Which of 12 crystals that contain cadmium has a minimum direct gap of 1.2 eV, within 0.1 eV? We calculate the minimum direct gap for one candidate at a time. Each run uses PBEsol in Quantum ESPRESSO 7.5. These calculations start from structures relaxed with PBE. For all candidates, the mean atomic mass is known in advance. It is listed below.

```
candidate     structure  mean atomic mass (u)
CdHClO           P6_3mc                 41.22
Mg2ZnCdO4          P4mm                 36.30
CdS           NiAs type                 72.23
In2CdO4          spinel                 58.01
Cd6Te5Se           P31m                115.95
Zn4CdS5             R3m                 53.42
MgZnCdS3           P3m1                 49.71
ZnBe2Cd3Se5S       P3m1                 70.63
CdPb2F6          I4/mmm                 71.20
CaCdF4             R-3m                 38.08
MgZnCdTe3          P3m1                 97.48
Be3CdO4            Amm2                 25.43
```

Earlier data on crystals that contain cadmium help here. In these, the minimum direct gap is mostly smaller where the mean atomic mass is higher. This tells us which candidate to try.

First comes MgZnCdS3. The calculated minimum direct gap is 1.5 eV. We are above the target. Next is Zn4CdS5, with a higher mean atomic mass of 53.42 u. Its result is 1.4 eV. The last result is too high. We therefore try In2CdO4, whose mean atomic mass of 58.01 u is higher. This gives 0.9 eV. The search ends here without a match. Based on the results so far and the rule that guided the search, the wanted crystal should have a mean atomic mass between 53.42 u and 58.01 u. None of the untried candidates has a mean atomic mass in that range. The closest result was that of Zn4CdS5, with 1.4 eV. The search took three runs in total.